### Finding a given minimum optical phonon frequency among crystals of space group I-4m2

The minimum optical phonon frequency of 14 crystals of space group I-4m2 is calculated one by one with PET-OMat-S (UPET) until one reaches 152.85 cm⁻¹ within 5.00 cm⁻¹.

Earlier calculations give the following bulk modulus for the candidates.

```
candidate    bulk modulus (GPa)
Al2InSb2As                   49
CoNi2Pd                     172
Cd5TeSe2S2                   45
In5Sb3As2                    42
GaIn2Bi3                     32
AlGa2In2As5                  56
AlIn2P3                      66
NaFeNiAs2                    49
Ga7SbAs6                     57
BaCoNiAs2                    64
B3PN2                       255
HfGeO4                      174
Ga3In2As4P                   56
Ga2TlP3                      62
```

The choice of candidates relies on earlier results for crystals of space group I-4m2, in which a higher bulk modulus has mostly come with a higher minimum optical phonon frequency.

1. Began with GaIn2Bi3, which gives 24.89 cm⁻¹.
2. Below target, so higher bulk modulus next: CoNi2Pd, bulk modulus 172 GPa, gives 156.02 cm⁻¹.

This is the crystal sought. Search closed.